Using UPET with PET-OMAD-S, we look for the share of F replaced by Br at which the shear modulus of RbF (rock salt) comes to 11.4 GPa, to within 0.4 GPa. Runs are possible only at 0, 25, 75 and 100 %.

At 100 %, the first run gives 6.8 GPa. With the first run at a limit of the range and its value too low, the remaining choices all lie on one side. The run at 25 % yields 11.4 GPa. This falls within the tolerance, so the search for 11.4 GPa ends with two runs.